### Shear strain between [110] and [001] and the mean nearest-neighbour distance of ZnS (zinc blende)

This section asks one question. What shear strain between [110] and [001] gives ZnS (zinc blende) a mean nearest-neighbour distance of 2.3202 Å, within 0.0009 Å? Runs with r2SCAN in the unnamed code settle it. Only the settings 0, +2.25, +4.5 and +6.75 % are available for runs.

The first run, at +6.75 %, gives 2.3147 Å.

The search started from an extreme setting. That run gave a value that was too low. All remaining settings therefore lie on one side. The next choice was +2.25 %, which gave 2.3268 Å.

A straight line through the last two runs reaches the target at about +4.7 %. The nearest available setting is +4.5 %. It gives 2.3205 Å.

The search ends here. The setting +4.5 % gives 2.3205 Å, which meets the target.